For TiRu3O8 (Immm), we want the biaxial strain in the (001) plane at which its density equals 6.36 g/cm³ within 0.02 g/cm³. Runs with r2SCAN in VASP 6.6.1 settle this. Calculations were possible only at -0.8, 0, +0.8 and +1.6 %.

We start at 0 %, which gives 6.31 g/cm³.

The value so far is too low. Since stretching a crystal usually lowers its density, the next setting should lie on the side that corrects this, so we try -0.8 %, which gives 6.39 g/cm³.

Neither -0.8 % nor 0 % brings the result within the tolerance, although the target of 6.36 g/cm³ lies between the two, and no setting sits between them. The best we can do is -0.8 %, which gives 6.39 g/cm³. Drawing a straight line between the two results, the target would be reached at about -0.50 %.